Goal: find the biaxial strain in the (001) plane at which the Fermi velocity of Pt2Ir (Immm) reaches 3.523 ×10⁵ m/s, within 0.009 ×10⁵ m/s. Calculations with PBE in Quantum ESPRESSO. The grid of settings is fixed at 0, +1, +2 and +3 %, so every run has to use one of these.

Starting at 0 %: 3.561 ×10⁵ m/s. Run one sat at the edge of the available settings and came out too high. With one side left to search, +1 % is next. Result: 3.519 ×10⁵ m/s.

That meets the target of 3.523 ×10⁵ m/s within tolerance. Search closed after two runs. Interpolated setting for exactly 3.523 ×10⁵ m/s: about +0.90 %.